Searching crystals that contain nitrogen for a wanted band gap

In this part we want to find which of 14 crystals that contain nitrogen has a band gap of 1.85 eV, within 0.10 eV. The band gap is calculated for one candidate at a time with rVV10 in the unnamed code. Earlier calculations give us the mean nearest-neighbour distance of each candidate, listed in the following table.

| candidate | structure | mean nearest-neighbour distance (Å) |
|---|---|---|
| GaB2PN2 | Amm2 | 1.5884 |
| ScAl2B3N6 | P-6m2 | 1.7213 |
| Ga2BrN | P-6m2 | 2.3166 |
| In2BrN | P-6m2 | 2.5292 |
| Al2BrN | P-6m2 | 2.2603 |
| In2NCl | P3m1 | 2.4835 |
| AgCSN | P2_1/m | 1.6148 |
| Al3BN4 | P-6m2 | 1.7461 |
| Te2H3C4NO | P-1 | 1.3786 |
| H2C9S2I2N2 | P-1 | 1.4266 |
| AgC2N3 | Cmcm | 1.3406 |
| ScGaBN3 | Amm2 | 1.7026 |
| CuC2N3 | Cmcm | 1.3001 |
| Al2BN3 | Amm2 | 1.5828 |

To pick candidates, we used a trend from earlier results for crystals that contain nitrogen. There, a larger mean nearest-neighbour distance mostly comes with a smaller band gap.

First we calculated Al2BN3: 2.45 eV.

The result is too high. Al3BN4, with a mean nearest-neighbour distance of 1.7461 Å, is a candidate with a larger mean nearest-neighbour distance, and it gives 1.91 eV.

This matches 1.85 eV within the tolerance, so the search is over.